In this section I look for the biaxial strain in the (10-10) plane that brings the mean nearest-neighbour distance of Al3SbAs2 (P3m1) to 2.5097 Å, within 0.0009 Å, with calculations done in VASP at the r2SCAN level. Only the settings 0, +0.5, +1 and +1.5 % were available for the runs.

Starting at +0.5 %, the calculation returns 2.4971 Å.

Physics gives a clear hint here: stretching a crystal usually moves its atoms apart. With the value too low, the next setting to try was +1 %, and it produced 2.5033 Å.

Drawing a straight line through the last two results, the target would be reached at about +1.52 %. The closest setting available is +1.5 %, and it gives 2.5096 Å.

Since this result lies within the tolerance, the search was complete after three runs.

The following table brings together each of these runs, listed in the order they were done.

| strain (%) | mean nearest-neighbour distance (Å) |
|---|---|
| 0.5 | 2.4971 |
| 1 | 2.5033 |
| 1.5 | 2.5096 |